Search over thickness of a film with (11-20) faces for a wanted band gap of MgZn3Se2S2 (P3m1)

Using the unnamed code with r2SCAN+D3(BJ)-ATM, the search determines the thickness of a film with (11-20) faces at which the band gap of MgZn3Se2S2 (P3m1) equals 3.4 eV, within a tolerance of 0.1 eV. These calculations start from structures relaxed in a preceding step with PBE. The available settings are 4, 6, 8 and 10 Å, and runs at any other setting are not possible.

At 8 Å, the starting point, the result is 2.8 eV.
As the result is too low and the direction of change is not yet known, the workflow tries 6 Å next and obtains 2.9 eV.
Continuing in the same direction, which proved correct but insufficient, the run at 4 Å yields 3.3 eV.
This meets the target within the allowed tolerance, and the search ends with three runs in total.